We screened 10 films that contain aluminium for a minimum direct gap of 4.30 eV, within 0.10 eV, by calculating one candidate at a time with r2SCAN in VASP. Values of the mean nearest-neighbour distance from earlier calculations were available for all candidates and are given below.

\begin{tabular}{lrrr}
\hline
candidate & crystal structure & film & mean nearest-neighbour distance (Å) \\
\hline
AlInO3(11-20) & R3m & 9.7 Å & 1.8919 \\
Al2InSb2As(010) & Cm & 8.7 Å & 2.5521 \\
AlInSbP(11-20) & R3m & 4.3 Å & 2.4337 \\
AlGa2As2P(010) & Imm2 & 4.0 Å & 2.3417 \\
AlInP2(100) & Pmn2\_1 & 4.0 Å & 2.3397 \\
AlInBSb3(010) & Cm & 4.2 Å & 2.3910 \\
YAlO3(11-20) & R-3c & 10.6 Å & 1.9318 \\
Al4SbAs3(010) & Cm & 6.2 Å & 2.4658 \\
Al2O3(11-20) & R3m & 9.1 Å & 1.7940 \\
AlGeP(11-20) & P3m1 & 7.8 Å & 2.3499 \\
\hline
\end{tabular}

Earlier results for films that contain aluminium showed that those with a larger mean nearest-neighbour distance mostly had a smaller minimum direct gap. This trend guided the choice of candidates.

For AlInSbP(11-20), calculated first, the minimum direct gap came out as 2.10 eV. Since the value fell short of the target, the next candidate was chosen with a smaller mean nearest-neighbour distance. The calculation for AlInO3(11-20) (1.8919 Å) yielded 1.92 eV. With AlInO3(11-20), the result moved in the wrong direction, which indicated that the mean nearest-neighbour distance was not all that counted. Further candidates were calculated. Since the value fell short of the target, the next candidate was chosen with a smaller mean nearest-neighbour distance. The calculation for Al2O3(11-20) (1.7940 Å) yielded 4.25 eV. This crystal was therefore identified as the one sought, and the search ended after three runs.